Calculations with RPBE, run in SIESTA 5.4.2, are used to find the biaxial strain in the (110) plane that gives SrSi2 (I4_1/amd) an in-plane stress of 2.9 GPa within 0.4 GPa. Calculations are possible at -3, -1.5, +1.5 and +3 % and at no other settings.

At -1.5 %, the first calculation yields -1.9 GPa.

As more stretching needs more tensile stress, and the present result is too low, the setting +1.5 % lies on the appropriate side. Its run gives 1.7 GPa.

Drawing a straight line through the last two results places the target at about +2.5 %. The run is made at +3 %, the nearest setting, and gives 3.1 GPa.

This agrees with the target of 2.9 GPa within the tolerance. The search stops.